Search over pressure for a target density of GaN (zinc blende)

Calculations with PET-OMat-S in UPET 0.3.1 are used to find the pressure at which the density of GaN (zinc blende) comes to 6.017 g/cm³, within 0.008 g/cm³. For this question, results can be obtained at 0, 1.5, 3 and 4.5 GPa only.

A first run was made at 0 GPa, giving 5.912 g/cm³.

Because pressure raises the density, a value that is too low indicates on which side the next setting should lie. The run is therefore made with 3 GPa. It gives 6.016 g/cm³. As the target is reached within the tolerance, the search is stopped. Two runs were made in all.